A surface energy of 2.35 J/m², within 0.07 J/m², is looked for among 10 films with (11-20) faces. Candidates are calculated singly with MACE-MPA-0+D3(BJ) in MACE. For reference, mean nearest-neighbour distance is listed below for all candidates, taken from calculations made earlier.

```
candidate           crystal structure   film  mean nearest-neighbour distance (Å)
AlInP2(11-20)                     R3m  8.1 Å                                2.386
MgZnSe2(11-20)                   P3m1  8.2 Å                                2.450
Ga4InP5(11-20)                    R3m  5.9 Å                                2.345
MgCd4Te2Se3(11-20)                R3m  4.4 Å                                2.620
SrMg2CO(11-20)                   P3m1  3.7 Å                                2.130
GaAlN2(11-20)                    P3m1  4.7 Å                                1.850
Mg3ZnO4(11-20)                   R-3m  7.5 Å                                2.052
AlInCdO4(11-20)                   R3m  5.0 Å                                1.957
MgCdSeS(11-20)                   P3m1  8.3 Å                                2.466
Mg2ZnCdO4(11-20)                  R3m  6.2 Å                                1.999
```

For films with (11-20) faces, earlier results indicate that the surface energy is mostly lower when the mean nearest-neighbour distance is larger. This trend was applied when selecting candidates. First, AlInCdO4(11-20) is tried, giving 1.21 J/m². With the result below the target, GaAlN2(11-20) is calculated next, as its mean nearest-neighbour distance of 1.850 Å is smaller. This yields 2.31 J/m². This crystal matches the target of 2.35 J/m² within the tolerance and is taken as the result of the search.